Finding a crystal with a given formation energy among crystals that contain tantalum

The task is to find, among 11 crystals that contain tantalum, one with a formation energy of -2.56 eV/atom to within 0.08 eV/atom. I run PBEsol in Quantum ESPRESSO 7.5 for one candidate after another. The table below lists the mean atomic mass of each candidate, which is already known.

```
candidate  structure  mean atomic mass (u)
HfTa2NbN4      P-6m2                    86
Mg4Ta2O9          P3                    40
TaCu3SeS3        R3m                    68
Ta5Mo3        P4/mmm                   149
TaWSi4          C2/m                    80
TaVSe5          C2/m                    90
TaCoNiSi2      I-4m2                    71
TaNbBi2O8         Pm                    68
TaInO4          Cmcm                    60
TaNbP2           P-6                    84
Ta2Nb3VC6       C2/m                    64
```

In earlier results for crystals that contain tantalum, the formation energy was mostly higher when the mean atomic mass was higher. This guides the search.

First I calculate HfTa2NbN4 and get -1.45 eV/atom.

That is too high, so I take a crystal with a lower mean atomic mass next: Mg4Ta2O9, whose mean atomic mass is 40 u. It gives -2.61 eV/atom.

That matches the target of -2.56 eV/atom within the tolerance, and I stop after two runs.